### Value of biaxial strain in the (001) plane giving a required mean nearest-neighbour distance for ZnSnP2 (I-42d)

The mean nearest-neighbour distance of ZnSnP2 (I-42d) is to reach 2.4187 Å, within 0.0010 Å, by choice of the biaxial strain in the (001) plane. Runs use PBEsol in GPAW. The settings open to calculation are -1, 0, +1 and +2 %, and no others.

The first run, at 0 %, gives 2.4002 Å. So far the result is too low, and because stretching a crystal usually moves its atoms apart, the search moves to +2 %: 2.4180 Å. This meets the target within the tolerance. The search ends after two runs.